A search was made for the biaxial strain in the (0001) plane at which the volume per atom of GaIn2BiP2 (P3m1) equals 27.006 Å³ to within 0.030 Å³, using r2SCAN as implemented in VASP 6.6.1. Only the settings -1.5, -1, -0.5 and 0 % can be examined, as the runs are restricted to these values.

At 0 %, the initial run yields 27.614 Å³. Because stretching a crystal usually gives it more volume, a result that is too high points to the side of the range where -0.5 % lies, and the run at that setting gave 27.425 Å³. A linear estimate based on the two most recent runs places the target near -1.61 %, so the next calculation is made at -1.5 %, the closest available setting. It yields 27.019 Å³. That result falls within the tolerance, which brought the search to an end.